**The density of ZrS2 (CdI2 type) as a function of biaxial strain in the (0001) plane: work so far**

For ZrS2 (CdI2 type), the task is to tune the biaxial strain in the (0001) plane until the density is 3.930 g/cm³, within 0.006 g/cm³. Each setting is calculated with MACE-MPA-0+D3(BJ) in MACE. Only the settings -2.4, -1.6, -0.8 and 0 % are available for runs.

The first run, at 0 %, gives 3.892 g/cm³. Our current value was too low. Physics helps here: stretching a crystal usually lowers its density. That fixes the side of the next setting, -1.6 %, and the run there gave 3.969 g/cm³.

A linear estimate from the two most recent runs gives about -0.79 %. The nearest available setting is -0.8 %, which yields 3.932 g/cm³. That result falls inside the tolerance, and the search ends after three runs.

All runs mentioned above appear in the table below, in the same order in which they were made.

| strain (%) | density (g/cm³) |
|---|---|
| 0 | 3.892 |
| -1.6 | 3.969 |
| -0.8 | 3.932 |